Finding the biaxial strain in the (100) plane at which MgWO4 (P2/c) reaches a target mean nearest-neighbour distance

Here the biaxial strain in the (100) plane is varied until the mean nearest-neighbour distance of MgWO4 (P2/c) comes to 1.9088 Å, allowing 0.0005 Å either way. Each run is a PET-OMat-S+D3(BJ) calculation in UPET 0.3.1. Runs can be set up at -0.8, 0, +0.8 and +1.6 %, but not at any setting other than these.

A first run at 0 % comes out at 1.9120 Å.

The value so far is too high. Since stretching a crystal usually moves its atoms apart, the next setting to try is -0.8 %, which gives 1.9087 Å. That counts as a match for the target, and the search is finished after two runs.